I looked for the pressure that brings the band gap of MgZn2SnO4 (P-42m) to 0.685 eV, within 0.005 eV, using PBE in GPAW. The calculations can only be done at 0, 4, 8 and 12 GPa. Any answer has to come from that set.

First run: 0 GPa, giving 0.754 eV.

Since the first run used an extreme setting and its value was too high, the search can only move one way from there. The next run, with 4 GPa, gave 0.717 eV.

A straight-line fit to the last two runs points to about 7.5 GPa. The nearest setting is 8 GPa, with a result of 0.683 eV.

Good enough, as it's inside the tolerance, and the search ends there.